**Mean nearest-neighbour distance of PtSiSnC (P3m1) as a function of biaxial strain in the (0001) plane**

Target for PtSiSnC (P3m1): mean nearest-neighbour distance of 2.145 Å, tolerance 0.001 Å. The setting varied is biaxial strain in the (0001) plane. Calculations use rev-vdW-DF2 in VASP 6.6.1. We can compute at -0.75, 0, +0.75 and +1.5 %, and at no setting in between.

First run at 0 % gives 2.139 Å. Current result: too low. Because stretching a crystal usually moves its atoms apart, +0.75 % is the setting to try next. The run gives 2.142 Å.

A straight line through the last two runs reaches the target near +1.50 %. Nearest available setting +1.5 % gives 2.145 Å. The target is met within tolerance after three runs. No further runs.

Below is each run from this entry, listed in the order it was made.

```
strain (%)	mean nearest-neighbour distance (Å)
0	2.139
0.75	2.142
1.5	2.145
```